How the biaxial strain in the (110) plane sets the band gap of SiC (zinc blende)

We want to find the biaxial strain in the (110) plane at which the band gap of SiC (zinc blende) reaches 2.154 eV, within 0.005 eV. To answer this, we run AK13 calculations in VASP. We take the crystal structures as relaxed earlier with r2SCAN. Calculations can be run only at the settings 0, +0.5, +1 and +1.5 %.

A first run at 0 % gives a value of 2.189 eV. Too high at the first, end-of-range setting. That leaves settings on one side only. The next, +1 %, gives 2.124 eV.

If we draw a straight line through the last two results, it meets the target near +0.54 %. We therefore run at +0.5 %, the closest available setting, and obtain 2.156 eV. This is within the tolerance, so the search ends here.

The following table gathers every run discussed so far, listed in the order in which they were performed.

```
strain (%)	band gap (eV)
0	2.189
1	2.124
0.5	2.156
```